**Locating a wanted elastic constant C12 among crystals of three elements**

The aim is to identify, among 11 crystals of three elements, one with an elastic constant C12 of 25 GPa within 2 GPa, and to this end the candidates are calculated one at a time with PET-MAD-S 1.6 in UPET.

For each of the candidates, the mean nearest-neighbour distance is known from previous calculations, as summarised in the table that follows.

| candidate | structure | mean nearest-neighbour distance (Å) |
|---|---|---|
| Zr3HfN4 | P-6m2 | 2.274 |
| VGe2B | R3m | 2.287 |
| LiIn2Cu | F-43m | 2.878 |
| ZrHfN2 | P6_3/mmc | 2.258 |
| AlIn2Bi3 | P3m1 | 2.833 |
| Sc3InN4 | R-3m | 2.250 |
| ZnHgS2 | P3m1 | 2.392 |
| Hf3Si3N8 | R-3m | 1.883 |
| CuScO2 | R-3m | 1.896 |
| Pb3Te2S | I4/mmm | 3.076 |
| BaSnO3 | cubic perovskite | 2.236 |

The choice of candidates is guided by earlier results for crystals of three elements, in which the elastic constant C12 is mostly lower where the mean nearest-neighbour distance is larger.

1. Starting with ZnHgS2, the calculation gives an elastic constant C12 of 49 GPa.
2. The result is too high, so a candidate with a larger mean nearest-neighbour distance is needed, and AlIn2Bi3, at 2.833 Å, gives 25 GPa.

This crystal thus meets the target of 25 GPa, which concludes the search.